Finding the pressure at which K2Te (antifluorite) reaches a target minimum direct gap

We determine at what pressure the minimum direct gap of K2Te (antifluorite) comes to 2.893 eV within a tolerance of 0.030 eV. The calculations are carried out with revTPSS in VASP. Within the present set of calculations, the setting can take only the values 0, 1.5, 3 and 4.5 GPa, and values in between are not accessible.

The search opens with a run at 4.5 GPa, which gives 3.057 eV. The extreme setting used in the first run produced a value that was too high, which leaves only one side of the range open. The run with 1.5 GPa follows and gives 2.726 eV. From a straight line through the last two points, the target should lie at about 3.0 GPa. The closest setting that can be used is 3 GPa, which yields 2.907 eV. Since this falls inside the tolerance, the search ends, after three runs in total.

The following table gives every run of the procedure in the sequence in which it was performed.

| pressure (GPa) | minimum direct gap (eV) |
|---|---|
| 4.5 | 3.057 |
| 1.5 | 2.726 |
| 3 | 2.907 |